Out of 8 crystals that contain sulfur, which one has a band gap of 1.42 eV (within 0.06 eV)? To find out, we calculated the band gap for the candidates one after the other, using PBEsol+D3(BJ) in Quantum ESPRESSO 7.5. The structures we used were relaxed beforehand with a different method, PBEsol.

We already have the mean atomic mass for all candidates. It is given in the following table.

```
candidate,mean atomic mass (u)
Cd6TeSeS4 (P3m1),84.1
Mg4Te2SeS (Pm),57.9
Cd3SeS2 (P3m1),80.1
Zn7Se3S4 (R3m),58.8
ZnS (zinc blende),48.7
La8SeS7O4 (P1),73.9
MgCd3Se2S2 (Cmm2),72.9
Zn2SeS (P3m1),60.4
```

Our choice was guided by earlier results for crystals that contain sulfur, where those with a higher mean atomic mass mostly have a smaller band gap.

The first candidate is ZnS, and its band gap comes out as 2.08 eV.

The value is above the target, so we picked Zn7Se3S4, which has a higher mean atomic mass (58.8 u). Its result is 1.39 eV.

This matches 1.42 eV within the tolerance, so the search is over.